Which of 14 crystals that contain lanthanum has a density within 0.20 g/cm³ of 7.78 g/cm³? Candidates are calculated one by one with PET-MAD-S 1.6 in UPET.

Each candidate's mean atomic mass is known beforehand and is given in the table below.

| candidate | structure | mean atomic mass (u) |
|---|---|---|
| La4H3N3 | P2/m | 60.1 |
| CaLa | P4/nmm | 89.5 |
| LaRhO3 | Pnma | 58.0 |
| La2Al3Ga3PdPt3 | P3m1 | 105.0 |
| BaLaCd10 | Pmmm | 116.7 |
| LaZn | CsCl type | 102.1 |
| La2S3 | P-3m1 | 74.8 |
| LiLaSO | P4/nmm | 48.5 |
| LaSiGe | P2/c | 79.9 |
| LaHg | CsCl type | 169.8 |
| LiLaW2S8 | I-4 | 64.2 |
| LaHO2 | P2_1/m | 43.0 |
| LaWB4 | Cmmm | 61.0 |
| LaPt | Cmcm | 167.0 |

Earlier results for crystals that contain lanthanum show that those with a higher mean atomic mass mostly have a higher density. This guides the choice of the next candidate.

Starting with LiLaW2S8, the result is 4.47 g/cm³. Below target. Next is BaLaCd10, chosen for its higher mean atomic mass (116.7 u), with the result 7.58 g/cm³. BaLaCd10 meets the target with 7.58 g/cm³, after two runs in total.